The biaxial strain in the (0001) plane is varied until the in-plane stress of K2PtC2 (P-3m1) comes to 0.486 GPa, within 0.100 GPa. The runs use PBE in GPAW. The available settings are -2, -1, +1 and +2 %, and no others can be run.

The first run, at -2 %, gives -1.221 GPa. So far the result is too low. It is known that more stretching needs more tensile stress. This points to -1 % as the next setting, which gives -0.579 GPa. A straight line through the last two points crosses the target at about +0.7 %. Of the available settings, +1 % is nearest. It gives 0.524 GPa. This is within tolerance: 0.524 GPa at +1 %. The search stops here, after three runs.